We vary the share of Ge replaced by Si for NbCoGe (half-Heusler). The goal is a volume per atom of 14.844 Å³, within 0.030 Å³. The calculations use PBEsol in GPAW. The calculations can be done only at 0, 25, 50, 75 and 100 %.

We begin with 100 %. This gives 14.451 Å³. The first run was made at an extreme setting. Its result was too low. That leaves only the settings on one side. The next choice is 50 %, which gives 14.715 Å³. A straight line through the last two runs reaches the target at about 26 %. The nearest available setting is 25 %. It gives 14.849 Å³. The value lies within the tolerance. We stop after three runs.